### The strain normal to the plane of Al2Co2Cu3 (R3m) as a function of biaxial strain in the (0001) plane

We searched for the biaxial strain in the (0001) plane that brought the strain normal to the plane of Al2Co2Cu3 (R3m) to -0.30 %, to within 0.06 %, using PET-OMat-S calculations in UPET 0.3.1. Only a fixed set of settings was available for the simulations: -1, -0.5, +0.5 and +1 %.

At -0.5 %, the starting point, the result was 0.32 %. The value so far was too high. Since a crystal that is stretched in a plane usually gets thinner across it, the next run used +1 %, which gave -0.64 %. Fitting a straight line to the last two runs gave an estimate of about +0.47 %. The closest available setting was +0.5 %, and it yielded -0.32 %. This result fell within the tolerance, so no further runs were needed. In all, the search took three runs.